## Screening crystals that contain gallium by Young's modulus

The task is to find, among 11 crystals that contain gallium, a crystal whose Young's modulus is 344 GPa within 10 GPa. The calculations use PBEsol in VASP. They are done one candidate at a time. The volume per atom of every candidate is known from earlier calculations. Here they are.

| candidate | structure | volume per atom (Å³) |
|---|---|---|
| GaIn4As4P | R3m | 26.5 |
| GaCu2BS4 | I-42m | 15.9 |
| LaGaO3 | cubic perovskite | 11.6 |
| AlGa4As5 | I-4 | 22.8 |
| GaInO3 | R-3 | 11.2 |
| Ga2CoIr | P4/mmm | 12.8 |
| Al2GaBN4 | I-4 | 9.4 |
| GaBiSeO6 | P312 | 12.1 |
| Al2GaB3N6 | P31m | 8.3 |
| VGaFe2 | Heusler | 11.2 |
| Sc3GaN4 | Pmmm | 10.8 |

Earlier results for crystals that contain gallium show a trend. Those with a larger volume per atom mostly have a lower Young's modulus. We use this to guide the choice.

The search begins with Al2GaBN4, which gives 359 GPa.

We are above the target. We pick a crystal with a larger volume per atom. That is Sc3GaN4, with 10.8 Å³, and it gives 346 GPa.

This is the crystal we wanted. No further candidates are needed.